The task is to find, among 8 crystals of space group R32, a crystal with a minimum direct gap of 4.555 eV to within 0.100 eV. Each candidate is calculated in turn with optB86b-vdW in VASP. Before these calculations, the structures had been relaxed with PBE.

For each candidate, the mean atomic mass is already available, as shown in the following table.

| candidate | mean atomic mass (u) |
|---|---|
| AlInO3 | 38.0 |
| LaYAl2O6 | 37.8 |
| YAlO3 | 32.8 |
| AlBiO3 | 56.8 |
| LuAlO3 | 50.0 |
| ScAlO3 | 24.0 |
| BaHfAl2O6 | 46.6 |
| BaTiAl2O6 | 33.5 |

Since earlier results for crystals of space group R32 show a higher mean atomic mass mostly accompanying a smaller minimum direct gap, the search among them relied on this tendency.

Starting with YAlO3, the calculated minimum direct gap is 4.266 eV. Since the result lies below the target, we turn to a crystal with a lower mean atomic mass, namely ScAlO3 (24.0 u), which yields 4.462 eV. Its value matches the target of 4.555 eV within the tolerance, so this crystal is the one the search was looking for.